For LiTa2HO6 (R3), the pressure is varied until the lattice parameter a lies within 0.0080 Å of 4.7394 Å. The lattice parameter a at each setting is calculated with PBE in the unnamed code. Runs are available only at 0, 5, 10 and 20 GPa.

Run 1 at 0 GPa: 4.9002 Å. The last result is too high. Given that pressure usually shortens the lattice parameters, the search continues with 10 GPa. The result there is 4.8114 Å. A straight line through the last two runs reaches the target at about 18.1 GPa. The nearest available setting, 20 GPa, gives 4.7410 Å. The result matches the target of 4.7394 Å within the tolerance, so the search stops after three runs.